Task: determine the share of Fe replaced by Co for which the density of ScFeRh (Imma) equals 7.481 g/cm³ to within 0.020 g/cm³, using PET-OMat-S calculations in UPET. Restrict the search to 0, 25, 50, 75 and 100 %, since these are the only settings at which runs can be carried out.

We start at 25 % and obtain 7.333 g/cm³. The value is below the target. With a single run the direction is unknown, so we try 50 %, which gives 7.413 g/cm³.

A straight line through the last two runs reaches the target at about 71 %. The nearest available setting is 75 %, which gives 7.484 g/cm³. This is within the tolerance of the target, so the search ends here.